# Selection from crystals that contain selenium for a given minimum direct gap

11 crystals that contain selenium are candidates. Target minimum direct gap: 1.245 eV, within 0.060 eV. Each is calculated in turn with PBE+D3(BJ) in CP2K. Volume per atom for each candidate, from earlier calculations:

```
candidate     structure  volume per atom (Å³)
Cd6SeS5           P-4m2                 25.90
GaInSe2             R3m                 27.07
ZnSe           wurtzite                 22.87
CuBiTeSe            R3m                 30.73
Cd3Te2Se           P3m1                 33.02
Zn3SeS2           I-4m2                 20.62
Zn2SeS             P3m1                 21.18
Ga2SeS            P-3m1                 23.03
Sn2SeS3            P3m1                 23.25
Na2La2SeO3         Imm2                 21.53
CdSe        zinc blende                 28.99
```

In earlier results for crystals that contain selenium, the minimum direct gap is mostly smaller when the volume per atom is larger. This is used to pick candidates.

First candidate: Na2La2SeO3, minimum direct gap 2.369 eV. This is too high, so a crystal with a larger volume per atom is taken next: CdSe, whose volume per atom is 28.99 Å³. It gives 0.547 eV. Linear estimate from the last two results: volume per atom about 26.13 Å³. Closest remaining is Cd6SeS5, at 25.90 Å³, giving 0.929 eV. The last two results, joined by a straight line, reach the target at a volume per atom of approximately 23.34 Å³. The next candidate is therefore Sn2SeS3 (23.25 Å³), giving 1.099 eV. The value lies below the target, and a candidate with a smaller volume per atom is taken: ZnSe (22.87 Å³), which gives 1.279 eV. Done: ZnSe gives 1.279 eV, in five runs.